Among 9 crystals of space group Cm, one is sought whose minimum direct gap equals 0.660 eV within 0.060 eV. Each candidate is calculated in turn with LDA in FLEUR MaX-R8.1. Structural relaxation was done separately, with PBE, before the properties were calculated.

The following table gives the known mean atomic mass of every candidate.

```
candidate    mean atomic mass (u)
MgZnCd2Te4                 103.11
Cd4SeS3                     78.10
Mg3CdO4                     31.17
Mg2CdHgTe4                 109.00
MgCd2HgTe4                 120.01
Sc3InO6                     34.57
Al2Ga2SbAs3                 67.49
Ga3InO6                     42.00
Si4GeC5                     24.50
```

In earlier results for crystals of space group Cm, those with a higher mean atomic mass mostly had a smaller minimum direct gap. The search relies on this trend when choosing candidates.

The search begins with Sc3InO6, and the calculation gives 3.434 eV.

The value exceeds the target. The next choice is Mg2CdHgTe4, which has a higher mean atomic mass of 109.00 u, and the calculation gives 0.700 eV.

This crystal meets the target of 0.660 eV within the tolerance, and the search ends after two runs.